Using VASP 6.6.1 with r2SCAN, we vary the pressure for In4SiO8 (C2/m) until its volume per atom comes to 12.0 Å³, within 0.1 Å³. Calculations can be done at 0, 4, 8, 12 and 16 GPa only, which sets the resolution of the answer.

The search begins at 0 GPa, which gives 13.0 Å³. Setting 8 GPa is tried next and gives 12.0 Å³. The choice follows from the last result being too high, since pressure lowers the volume per atom. That meets the target of 12.0 Å³ within the tolerance. The search ends after two runs.